The static permittivity of crystals of space group Immm and the search for a prescribed value

It is asked which of 10 crystals of space group Immm has a static permittivity of 41.5, within 1.0. The static permittivity is calculated with r2SCAN in the unnamed plane-wave code for one candidate at a time.

The table below lists the minimum direct gap of the candidates, as obtained in earlier calculations.

```
candidate  minimum direct gap (eV)
SrMg2O3                      4.093
Zr3SnO8                      3.216
Hf3SnO8                      3.413
Hf3SiO8                      3.333
Ge3SnO8                      2.100
HfTiGe2O8                    2.015
Mg2SnS3                      1.343
Hf3PbO8                      1.939
YSc2In2N5                    1.572
Na2PtO2                      2.302
```

Among crystals of space group Immm, earlier results indicate that the static permittivity is mostly lower where the minimum direct gap is larger. The candidates are selected with this in mind.

As the first candidate, Na2PtO2 is taken. Its static permittivity comes out as 8.1. A crystal with a smaller minimum direct gap is needed because the last value is too low. The choice falls on Mg2SnS3 (minimum direct gap 1.343 eV), which gives 69.1. A straight line through the last two results places the target at a minimum direct gap of about 1.777 eV. Of the candidates left, Hf3PbO8 comes nearest, with 1.939 eV, and it gives 23.9. A linear estimate from the last two results puts the target at a minimum direct gap of about 1.707 eV. The closest remaining candidate is YSc2In2N5 (1.572 eV), for which 47.7 is obtained. For a target of 41.5, the results and the rule of the search point to a minimum direct gap between 1.572 eV and 1.939 eV. None of the candidates not yet computed has a minimum direct gap in this range, and the search was therefore concluded after four runs. The closest result was that of YSc2In2N5, at 47.7.